# A search among point defects in crystals that contain magnesium for a prescribed defect formation energy

Calculations with MACE-MPA-0 in MACE 0.3.16 are used to identify which of 10 point defects in crystals that contain magnesium has a defect formation energy of 2.8 eV, within 0.2 eV. The candidates are treated one at a time. For each candidate, the outward shift of the neighbours has been obtained in earlier calculations. These values are as follows.

| candidate | crystal structure | defect | mean outward shift of neighbours (Å) |
|---|---|---|---|
| Ba4Mg2In2Si3Ge | Fmm2 | Ge-on-Mg antisite (next to 1 Ge and 2 Si), cell of 24 atoms | −0.074 |
| Li2Mg4NiPt | R-3m | Mg-on-Pt antisite, cell of 32 atoms | 0.137 |
| MgZn4SeS4 | R3m | S vacancy (site 4 of 4), cell of 29 atoms | −0.245 |
| MgSnN2 | P3m1 | N vacancy (next to 1 Mg and 3 Sn), −2% biaxial strain in the (0001) plane, cell of 35 atoms | −0.033 |
| MgZn3O4 | I-42m | Mg-on-Zn antisite (site 1 of 2), cell of 32 atoms | −0.018 |
| MgCdSn2O6 | R3 | Mg-on-Sn antisite (site 1 of 2), cell of 40 atoms | 0.026 |
| Mg3Cd3Te2SeS3 | P31m | Se-on-Te antisite, cell of 36 atoms | −0.146 |
| Mg | R-3m | Mg vacancy (site 1 of 2), cell of 26 atoms | −0.017 |
| MgZn5O6 | P31m | Zn vacancy (site 1 of 2), cell of 35 atoms | 0.207 |
| MgAlInO4 | Imma | Al vacancy, cell of 27 atoms | 0.329 |

Earlier results for point defects in crystals that contain magnesium show that those with a larger outward shift of the neighbours mostly have a higher defect formation energy. This guides the choice of candidates. A first calculation for the N vacancy in MgSnN2 yields 1.3 eV. The result lies below the target. Moving to a larger outward shift of the neighbours, the next candidate is the Mg vacancy in Mg, at −0.017 Å, and it gives 0.8 eV. For the Mg vacancy in Mg, the result deviates further from the target, which the rule of thumb does not predict. Factors other than the outward shift of the neighbours evidently contribute, and the search continues. As the value falls short of the target, the next candidate is chosen with a larger outward shift of the neighbours. This is the Mg-on-Sn antisite in MgCdSn2O6 (0.026 Å), which yields 0.9 eV. Since the value is too low, a candidate with a larger outward shift of the neighbours follows, namely the Zn vacancy in MgZn5O6 with 0.207 Å. The calculation gives 4.2 eV. A straight line through the last two results puts the target at an outward shift of the neighbours of about 0.130 Å. Of the remaining candidates, the Mg-on-Pt antisite in Li2Mg4NiPt comes nearest (0.137 Å), and it gives 2.8 eV. This crystal is therefore the one sought, and the search ends.